To find the biaxial strain in the (001) plane that brings the mean nearest-neighbour distance of Mn3GaN (Pm-3m) to 2.072 Å (within 0.002 Å), I ran a series of MACE-MPA-0 calculations with MACE 0.3.16. The choice is limited to -3, -1.5, 0, +1.5 and +3 %, so any answer has to be one of those.

A first calculation at 0 % comes out at 2.059 Å.
The value so far is too low. Since stretching a crystal usually moves its atoms apart, the next setting to try is +1.5 %, and that gives 2.065 Å.
From the last two results, a straight line hits the target at roughly +3.3 %. The nearest setting, +3 %, gives 2.071 Å.
That is within the tolerance, so the search stops here.